**Density of Ge2As2Te4S (R3m) against biaxial strain in the (0001) plane, aiming for a target value**

We want the biaxial strain in the (0001) plane that brings the density of Ge2As2Te4S (R3m) to 5.98 g/cm³, give or take 0.01 g/cm³. Calculations with LDA, run in CP2K, are used to find it. Only -1, 0, +1 and +2 % are on offer as run settings.

First run at +1 %: 6.05 g/cm³.

Because stretching a crystal usually lowers its density, and the current value is too high, +2 % is the setting to try next. It gives 5.98 g/cm³.

Inside the tolerance, so no further runs are needed. Two runs in all.